Using VASP with PBE, we search for the pressure at which the mean nearest-neighbour distance of La4N2O3 (P-6m2) equals 2.437 Å within 0.001 Å. Calculations are possible at 0, 1.5, 3 and 4.5 GPa, but not at any setting in between.

We start at 0 GPa, which gives 2.447 Å. Our value is too high. It is known that pressure usually brings the atoms closer together, so the search continues with 1.5 GPa. This gives 2.437 Å. The target of 2.437 Å is met within the tolerance, and the search ends here.